**SrLi2SiO4 (P3_121): setting the volume per atom by changing the pressure**

For SrLi2SiO4 (P3_121), the pressure is changed until the volume per atom is 11.12 Å³, within 0.06 Å³. All runs are done with rigid-ion Morse in LAMMPS. Only the values 0, 5, 10 and 15 GPa can be sampled in the calculations.

We start at 0 GPa. The result is 11.66 Å³. The last value was too high. It is known that pressure lowers the volume per atom. This points to 5 GPa as the next setting. The run gave 11.14 Å³. This value is close enough to the target. The search is complete after two runs.